# Looking for the right density among crystals of three elements

In this exercise, we search 10 crystals of three elements for one with a density of 5.3 g/cm³, to within 0.2 g/cm³. Each candidate is calculated separately with r2SCAN in GPAW. The following table gives the known mean atomic mass for each candidate.

```
candidate  structure  mean atomic mass (u)
GaAlP2           R3m                  39.7
CdPbSe2         P3m1                 119.4
ZrSiC2        P4/mmm                  35.8
TaNbCo6        Fm-3m                  78.4
GaIn2As3       I-4m2                  87.4
Rb4TiSe4       P-43m                  78.4
TiTa3Si8        C222                  67.9
ScAlAs2        P-4m2                  55.4
Si3Ge4Sn       P-43m                  61.7
NaLiC2          Imm2                  13.5
```

Earlier results for crystals of three elements show that those with a higher mean atomic mass mostly have a higher density. We use this to guide the choice. Our first run is for CdPbSe2, which gives 5.9 g/cm³. Since we are above the target, we move to a lower mean atomic mass and try GaIn2As3, with a mean atomic mass of 87.4 u. This gives 5.5 g/cm³. That meets the target of 5.3 g/cm³ within the tolerance, so this is the crystal we wanted.